Among 10 crystals that contain calcium, a crystal with a minimum direct gap of 2.7 eV, within 0.1 eV, was sought. Candidates were calculated one after another using PBEsol in GPAW.

For each candidate, the mean atomic mass was known beforehand:

```
candidate           mean atomic mass (u)
CaAg2S2 (P-3m1)                     64.0
BaCaZrTiO6 (F-43m)                  41.2
CaAlSbO (P6_3mc)                    51.2
Ca2Mg2OF6 (Pmmn)                    23.5
Ca3SbCl3 (Pm-3m)                    49.8
Ca2AuN (Heusler)                    72.8
Ca2Zn2SeS3 (P3m1)                   48.3
Ca2OsH6 (Fm-3m)                     30.7
Ca2SO (P4/mmm)                      32.1
Ca4P2O (I4/mmm)                     34.0
```

In earlier results for crystals that contain calcium, a smaller minimum direct gap was mostly found where the mean atomic mass was higher. This trend guided the search. BaCaZrTiO6 was calculated first and gave 2.4 eV. To bring the value up toward the target, Ca2SO was taken next for its lower mean atomic mass of 32.1 u. The result was 2.2 eV. Ca2SO went against the expected trend, moving the result away from the target. Since mean atomic mass did not account for this alone, the search continued. Being too low, the value called for a crystal with a lower mean atomic mass. Ca2Mg2OF6, at 23.5 u, was chosen and gave 4.6 eV. The last two results, joined by a straight line, suggested a mean atomic mass of about 30.3 u. The next run was therefore for Ca2OsH6, at 30.7 u, and gave 2.7 eV. With a result within the tolerance around the target of 2.7 eV, this crystal was taken as the match after four runs.